We want a refractive index of 2.02 for CsCu2Br3 (Cmcm), within 0.02. The setting to change is the pressure. All runs are PBEsol calculations in Quantum ESPRESSO 7.5. Only a fixed set of settings can be used. These are 0, 1, 2 and 3 GPa.

The first setting is 0 GPa. It gives 1.99. The first setting lies at the end of the range. Its value is too low. So the search continues on the one side that is left, with 2 GPa. This gives 2.12. The target lies between the results at 0 GPa and 2 GPa. So we try 1 GPa, which lies between them. It gives 2.07. We end with the pair 0 GPa and 1 GPa. They are neighbours, and their results lie on either side of 2.02. Neither is within the tolerance. The closer one is 0 GPa, at 1.99. Along a straight line between the two results, the target would be reached at about 0.4 GPa.

The table below lists all runs in the order they were made.

| pressure (GPa) | long-wavelength refractive index |
|---|---|
| 0 | 1.99 |
| 2 | 2.12 |
| 1 | 2.07 |